## Searching among films that contain nitrogen for a given ionisation energy

The task is to find, among 12 films that contain nitrogen, one whose ionisation energy is 5.723 eV within 0.060 eV. Candidates are calculated one by one with PBE+D3, using CP2K 2026.2. The structures used here are those obtained from a preceding relaxation with PBE.

As a starting point, the band gap of each candidate is taken from earlier calculations and shown in the table.

| candidate | crystal structure | film | band gap (eV) |
|---|---|---|---|
| Ge3N4(0001) | P6_3/m | 7.8 Å | 0.61 |
| GaInAsN(11-20) | R3m | 7.4 Å | 0.21 |
| Ge2SnN4(010) | P2_1/m | 6.4 Å | 0.56 |
| Si2CN4(100) | Aea2 | 5.5 Å | 3.59 |
| Al4InN5(10-10) | – | 14 Å, In at the surface | 0.75 |
| AlN(110) | zinc blende | 12.4 Å | 2.77 |
| GaAl3N4(11-20) | P3m1 | 7.9 Å | 2.38 |
| Ca2NF(11-20) | R-3m | 5.3 Å | 0.39 |
| In2PN(11-20) | P3m1 | 7.8 Å | 0.66 |
| AlGaInN3(11-20) | P3m1 | 9.9 Å | 0.96 |
| Si3N4(0001) | P6_3/m | 7.3 Å | 1.91 |
| InN(11-20) | wurtzite | 3.6 Å | 1.10 |

Earlier results for films that contain nitrogen show that those with a larger band gap mostly have a higher ionisation energy. This trend guides the choice of candidates.

We begin with Ca2NF(11-20), which gives 2.748 eV. With the last value too low, Si2CN4(100) is taken next, as its band gap (3.59 eV) is larger. The calculation yields 6.600 eV. A linear estimate from the two latest results places the target near a band gap of 2.86 eV. Among the remaining candidates, AlN(110) (2.77 eV) is closest, and its result is 5.716 eV. The crystal sought is therefore this one, found within the tolerance of the target after three runs.